### Matching a wanted effective electron mass within crystals of two elements

Which of 9 crystals of two elements has an effective electron mass of 0.20 mₑ, within 0.03 mₑ? Candidates are calculated one at a time, using PBEsol in Quantum ESPRESSO. Known values of the band gap, from earlier calculations, are as follows:

```
candidate          band gap (eV)
P2O5 (Fdd2)                5.453
TiO2 (P3_121)              3.433
Si4Ge (R3m)                0.420
TiC (zinc blende)          0.351
CsH (rock salt)            2.051
HfO2 (P4_2/nmc)            4.649
Sn3N4 (I-43d)              0.308
YF3 (Fm-3m)                5.852
CsAu (CsCl type)           0.776
```

Among crystals of two elements, a larger band gap mostly goes with a larger effective electron mass. Earlier results show this. The choice of candidate follows it. The first candidate is TiO2. Its effective electron mass comes out at 1.15 mₑ. The result exceeds the target. So the search moves to a smaller band gap, picking Sn3N4 (0.308 eV). The result is 0.10 mₑ. Fitting a straight line to the last two points gives a band gap of about 0.606 eV. CsAu, at 0.776 eV, is the nearest match left. It yields 0.21 mₑ. The result matches 0.20 mₑ. This crystal is the answer.